Question: which of 15 crystals of space group R3 has a minimum direct gap of 1.65 eV, within 0.20 eV? The minimum direct gap is calculated with r2SCAN in the unnamed plane-wave code, one candidate at a time.

Earlier calculations give the formation energy of each candidate:

```
candidate      formation energy (eV/atom)
YGa3O6                             −2.463
Mg2SiGeO6                          −2.644
Si11C                               0.096
Ge3Sn3N8                            0.127
LiTa2AgO6                          −2.562
Ti3Cu2P6TeO24                      −2.319
Si13C                               0.053
SiBPN4                             −0.956
MgZnSi2O6                          −2.671
GaIn2BiO6                          −1.667
HfZn2SiO6                          −2.570
MgSc2HfO6                          −3.622
LuGaO3                             −2.803
YIn3O6                             −2.317
AlGaO3                             −2.610
```

Since a higher formation energy has mostly meant a smaller minimum direct gap for crystals of space group R3 in earlier results, the next candidate is picked by its formation energy. AlGaO3 comes first. Its minimum direct gap is 4.94 eV. The result is too high. Next comes Si13C, whose formation energy is higher (0.053 eV/atom). It gives 1.56 eV. This is the crystal that was wanted, and the search ends.